### GaTlS2 (single layer): choosing the biaxial strain in its plane to reach a given film height

I searched for the biaxial strain in its plane at which the calculated film height of GaTlS2 (single layer) equals 4.904 Å within 0.006 Å. All runs used LDA in GPAW 26.7.0. Only a fixed set of settings could be run, namely -1, 0, +1 and +2 %.

I began at 0 %, which gave 4.940 Å. The result lay above the target, and with only one run the direction was unclear. A run at +2 % gave 4.861 Å. According to a linear estimate, the target lies at about +0.9 %. The run at +1 %, as close to this as the settings allow, gave 4.901 Å. With this value inside the tolerance, I ended the search, having made three runs.